Searching over the number of layers for a wanted electron affinity in BP (P6_3/mmc)

The question is at what number of layers the electron affinity of BP (P6_3/mmc) equals 4.87 eV, give or take 0.05 eV. Each run is a PBE calculation in GPAW 26.7.0. The structures come from an earlier relaxation with rev-vdW-DF2. Calculations can be done at 1, 2, 3 and 5 layers and at no other setting.

At 5 layers, the result is 5.00 eV.

We started at the end of the range, and the result came out too high. That leaves settings on one side only. Next is 3 layers, which gives 4.85 eV.

Good enough. The search is finished.